# Searching among crystals of space group Amm2 for a given shear modulus

We search 12 crystals of space group Amm2 for a shear modulus of 132 GPa, allowing a deviation of 4 GPa. The calculations, one candidate at a time, use PET-OMat-S in UPET. Earlier calculations already give the volume per atom for each candidate, as listed in the following table.

```
candidate      volume per atom (Å³)
Cd3CoSe2S2                   25.750
HfNb3CN3                     11.393
Cu5RhMo2                     13.226
Ca2Mg2ScHfGe4                21.250
Co3Cu3Sb2                    13.569
TaMnFe                       12.879
Fe5NiGeSn                    12.918
NiCu5Sn2                     14.131
Co3Pt2Re3                    13.655
Nb3V2N5                      10.155
TiTaNb2Rh4                   15.812
Mg2Cd2TeSeS2                 27.994
```

We can guide the search with a trend seen in earlier results for crystals of space group Amm2: where the volume per atom is larger, the shear modulus is mostly lower. We begin the search with Mg2Cd2TeSeS2, obtaining a shear modulus of 16 GPa. Because the value is below the target, we look for a smaller volume per atom and take TiTaNb2Rh4 (15.812 Å³). Its result is 70 GPa. That falls short of the target, so we move to Nb3V2N5, which has a smaller volume per atom of 10.155 Å³. The calculation gives 219 GPa. From the last two results, a linear estimate gives a volume per atom of roughly 13.458 Å³. Among the candidates left, Co3Cu3Sb2 is nearest with 13.569 Å³. The result is 47 GPa. A straight line through the last two results puts the target at a volume per atom of about 11.882 Å³. Nearest remaining: HfNb3CN3 (11.393 Å³), which gives 130 GPa. The search among the crystals is complete, since this one meets the target of 132 GPa.